At which biaxial strain in the (010) plane does the in-plane stress of TaWMo4P6 (Pmm2) reach 2.29 GPa, within 0.50 GPa? Calculations with PET-MAD-S 1.6 in UPET answer this. The available settings are limited to -1.6, -0.8, +0.8 and +1.6 %.

The search starts at -0.8 %, which gives -2.54 GPa.

It is known that more stretching needs more tensile stress. The value so far being too low, +1.6 % was chosen next and gave 5.20 GPa.

A linear estimate points to roughly +0.70 %, so the next run is at the nearest setting, +0.8 %. It gives 2.63 GPa.

This is within the tolerance. The search ends after three runs.